At which biaxial strain in the (11-20) plane does the band gap of MgCdSeS (P3m1) reach 1.25 eV, within 0.01 eV? Calculations with PBE in VASP answer this. Calculations can be done at 0, +0.5, +1 and +1.5 % and at no other setting.

Starting at 0 %, the result is 1.29 eV. A value that is too high at the outermost setting leaves a single direction open. The search therefore continues with +1 % and obtains 1.20 eV. The last two runs, joined by a straight line, point to about +0.44 %. At +0.5 %, the nearest setting available, the result is 1.25 eV. This is within the tolerance, and the search ends.